At which strain along [11-20] under uniaxial stress does the uniaxial stress of WMoS4 (P-6m2) come to -2.16 GPa, within 0.50 GPa? Calculations with PBE+D3(BJ) in GPAW are used to answer this. The available settings were limited to -2, -1, +1 and +2 %.

The first run, at -2 %, gives -4.98 GPa. With the value too low, the choice of the next setting follows from the fact that more stretching needs more tensile stress. It is +1 %, with a result of 2.20 GPa. Drawing a straight line through the last two results puts the target at about -0.8 %. Of the available settings, -1 % is nearest, and it gives -2.39 GPa. That result lies close enough to -2.16 GPa, so no further run is needed.

In the table below, the runs described so far are listed in the order in which they were carried out.

| strain (%) | uniaxial stress (GPa) |
|---|---|
| -2 | -4.98 |
| 1 | 2.20 |
| -1 | -2.39 |